Picking one of the crystals that contain sodium by its refractive index

Which of 9 crystals that contain sodium has a refractive index of 1.52, within 0.03? To find out, we calculate the refractive index for one candidate after another with PBE in VASP 6.6.1. We start from the minimum direct gap of each candidate, which earlier calculations provide, as shown in the following table.

| candidate | minimum direct gap (eV) |
|---|---|
| NaLaHf2O6 (P4/mmm) | 3.71 |
| NaH (rock salt) | 4.62 |
| NaAlH4 (I4_1/a) | 4.73 |
| Cs2NaLuCl6 (Fm-3m) | 5.32 |
| NaLiTe (P4/nmm) | 2.26 |
| NaNbO3 (R3m) | 3.41 |
| NaLiTa2O4 (P-3m1) | 1.65 |
| NaHF2 (R-3m) | 6.99 |
| NaLuS2 (R-3m) | 3.24 |

For crystals that contain sodium, earlier results suggest that the minimum direct gap and the refractive index mostly move in opposite directions, so those with a larger minimum direct gap tend to have a lower refractive index. This guides the choice.

1. A first calculation for NaNbO3 gives a refractive index of 2.26.
2. That is too high, so a crystal with a larger minimum direct gap is next: Cs2NaLuCl6, whose minimum direct gap is 5.32 eV. It gives 1.65.
3. The target lies below this value. The next crystal should have a larger minimum direct gap, and NaHF2, at 6.99 eV, is chosen. Its result is 1.30.

The search is closed without a match. In the course of three runs, the computed results and the search rule together indicated that the crystal we want should have a minimum direct gap between 5.32 eV and 6.99 eV, yet none of the candidates still left to try has a minimum direct gap in that span. The closest we came was with Cs2NaLuCl6, at 1.65.